We seek the share of Zn replaced by Mg at which ZnO (zinc blende) has a Debye temperature of 379.45 K (tolerance 10.00 K). The Debye temperature is calculated with PBEsol, using VASP. The runs are restricted to 0, 25, 50, 75 and 100 %, and no other settings are available.

At 50 % the result is 462.87 K. Since the result exceeds the target and one run gives no direction, we next try 75 % and obtain 518.30 K. That was the wrong way. Going to the other side, at 25 %, gives 418.53 K. A linear estimate from the last two runs puts the target near 5 %. We take the closest setting, 0 %, and obtain 384.64 K. That is close enough to the target, so we stop here.